### Finding the pressure at which Sn2SeS3 (P3m1) reaches a target minimum direct gap

Which pressure gives Sn2SeS3 (P3m1) a minimum direct gap of 0.897 eV, to within 0.009 eV? This is determined by calculations with rev-vdW-DF2 in Quantum ESPRESSO. The available settings are 0, 1, 2 and 4 GPa, and runs at any other setting are not possible.

A first calculation at 0 GPa yields 0.967 eV. Too high at the extreme setting, so the next run moves inward. At 1 GPa the result is 0.912 eV. Not yet far enough. The search continues to 2 GPa, where the result is 0.869 eV. The target, 0.897 eV, lies between the results for 1 GPa and 2 GPa, which are adjacent settings. Both miss the tolerance. Closest: 1 GPa (0.912 eV). A straight line between the two points gives about 1.3 GPa.

The runs are summarized below in the order in which they were performed.

| pressure (GPa) | minimum direct gap (eV) |
|---|---|
| 0 | 0.967 |
| 1 | 0.912 |
| 2 | 0.869 |